I searched for the biaxial strain in the (001) plane that gave In3AsP2 (Cm) a volume per atom of 25.9 Å³ within 0.1 Å³, calculating each setting with PET-OMat-S+D3(BJ) in UPET. Runs were possible at -3, -2, -1 and 0 % and at no other settings.

Starting at 0 %, I got 26.5 Å³.

Since stretching a crystal usually gives it more volume and the current value was too high, the next run went to −2 %. That run gave 25.9 Å³.

The result was within the tolerance, which ended the search after two runs.